Al2GaInO6 (R3): transverse strain against strain along [11-20] under uniaxial stress

We search for the strain along [11-20] under uniaxial stress that brings the transverse strain of Al2GaInO6 (R3) to −0.38 %. The tolerance is 0.09 %. All runs use PBEsol in VASP 6.6.1. Calculations can be done for -3, -1.5, +1.5 and +3 % and for no other setting.

First run: at −3 %, the value is 0.96 %. The current value is too high. The next setting follows from physics, because a crystal that is stretched in one direction usually shrinks across it. We choose −1.5 %. It yields 0.46 %. A straight line through the last two runs reaches the target at about +1.0 %. The nearest available setting is +1.5 %. It gives −0.42 %. This result meets the target. The search stops after three runs.